Which of 10 indium-doped crystals that contain oxygen has a substitution energy of 6.468 eV, within 0.200 eV? We calculate the substitution energy one candidate at a time with PET-OMat-S in UPET.

For each candidate, the change in volume per atom is already known from earlier calculations:

```
candidate  crystal structure                      defect  change in volume (%)
AlGa3O6                   Cm  In-doped, cell of 30 atoms                 2.525
Mg2ZnO3                P-3m1  In-doped, cell of 48 atoms                 2.656
ZnO              zinc blende  In-doped, cell of 32 atoms                 2.641
Li2SiO3               Cmc2_1  In-doped, cell of 36 atoms                 5.357
Hf2GeO6                 C222  In-doped, cell of 36 atoms                 3.118
MgZnCd2O4               P3m1  In-doped, cell of 32 atoms                 0.082
Mg3B2O6                 Pnnm  In-doped, cell of 44 atoms                 1.813
Al2CdSO3                R-3m  In-doped, cell of 28 atoms                 0.485
HfGeSn2O8               Immm  In-doped, cell of 24 atoms                 1.310
Ga2O3                   R-3c  In-doped, cell of 40 atoms                 1.941
```

Since earlier results for indium-doped crystals that contain oxygen mostly pair a larger change in volume per atom with a higher substitution energy, we choose candidates accordingly.

We start with In-doped Al2CdSO3, which gives 0.200 eV. Since the value falls short, we try In-doped Hf2GeO6, whose change in volume per atom is larger at 3.118 %. It gives 2.833 eV. The value is too low, and In-doped Li2SiO3, having a larger change in volume per atom of 5.357 %, is therefore examined. It gives 6.779 eV. We stop the search after three runs. Our results indicate a change in volume per atom in the range from 3.118 % to 5.357 % for the wanted crystal, aiming at 6.468 eV. None of the candidates not yet tried falls within this window. In-doped Li2SiO3's result, 6.779 eV, came closest.